W4Se7S (P3m1): biaxial strain in the (0001) plane required for a given minimum direct gap

For W4Se7S (P3m1), the minimum direct gap is to be brought to 0.87 eV, within 0.03 eV, by choice of biaxial strain in the (0001) plane. Each run is a calculation with PBE+D3(BJ) in GPAW. Runs can be carried out at -2, -1, 0, +1 and +2 % and at no other setting.

The first run, at 0 %, gives 1.10 eV.

Too high. To find the direction, a second run follows at −2 %, with the result 1.40 eV.

The linear estimate from the last two runs is about +1.5 %. The next run is at the nearest setting, +2 %, and gives 0.87 eV.

This meets the target 0.87 eV within the tolerance. The search ends, having taken three runs.

The following table gives all runs in chronological order.

| strain (%) | minimum direct gap (eV) |
|---|---|
| 0 | 1.10 |
| −2 | 1.40 |
| 2 | 0.87 |